Selecting from films that contain selenium by target ionisation energy

This brief searches 8 films that contain selenium for an ionisation energy of 5.774 eV within 0.040 eV. Candidates are calculated one by one with PBEsol in the unnamed code. The table sets out the band gap of every candidate, as known from earlier calculations.

| candidate | crystal structure | film | band gap (eV) |
|---|---|---|---|
| SnSe(001) | rock salt | 8.9 Å | 0.18 |
| Mg2Zn3TeSe4(11-20) | R3m | 8.2 Å | 2.06 |
| FeAsSe(100) | P2_1/c | 10.7 Å | 0.19 |
| BeCdHgSe3(11-20) | P3m1 | 6.1 Å | 1.49 |
| Zn2CdSe3(10-10) | P6_3mc | 7.1 Å | 1.48 |
| GaCdSbSe(11-20) | R3m | 10.8 Å | 1.04 |
| ZrSe2(100) | P2_1/c | 12.8 Å | 0.32 |
| SnPb2Se3(100) | Immm | 4.3 Å | 1.37 |

Among films that contain selenium, a larger band gap has mostly gone with a higher ionisation energy in earlier results. The choice follows this.

Starting with SnPb2Se3(100), the calculated ionisation energy is 4.759 eV. The result falls short, so a larger band gap is tried: Mg2Zn3TeSe4(11-20), at 2.06 eV, gives 5.789 eV. The search ends with this crystal, which meets the target after two runs.